Screening crystals that contain lanthanum by volume per atom

Which of 8 crystals that contain lanthanum has a volume per atom of 15.6 Å³, within 0.7 Å³? I calculate the volume per atom with r2SCAN in VASP, one candidate at a time. For every candidate I already know the mean atomic mass, as the following table shows.

| candidate | structure | mean atomic mass (u) |
|---|---|---|
| LaMgNi4 | F-43m | 66.33 |
| LaRh3B | Pm-3m | 91.69 |
| K3LaI6 | Fm-3m | 101.76 |
| La4Al3FeO12 | Im-3m | 44.22 |
| LaBi3 | Cu3Au type | 191.46 |
| LaAlO3 | P-6m2 | 42.78 |
| LaSbO3 | R3m | 61.73 |
| La7Ni3 | P6_3mc | 114.84 |

Earlier results on crystals that contain lanthanum link a higher mean atomic mass to a larger volume per atom in most cases, and I rely on that when picking candidates.

I start with LaMgNi4, whose volume per atom comes out as 14.7 Å³. The result lies below the target. Next I take LaRh3B, with a higher mean atomic mass of 91.69 u, and obtain 15.5 Å³. This is the crystal I was looking for, so the search ends here.